Let's find the pressure at which the mean nearest-neighbour distance of ZrTiSiGe (Pm) hits 2.533 Å, within 0.003 Å. We use MACE 0.3.16 with MACE-MPA-0 for each run. The list of possible settings is short: 0, 3, 6, 9 and 12 GPa. Nothing outside that list can be run.

We begin at 0 GPa, which gives 2.579 Å. The value so far is too high. We know that pressure usually brings the atoms closer together, so the next setting should be on the side this points to. That is 3 GPa, and it gives 2.561 Å. Putting a straight line through the last two results puts the target at roughly 7.7 GPa. The closest setting is 9 GPa, and there we get 2.531 Å. That falls within the tolerance, so we are done.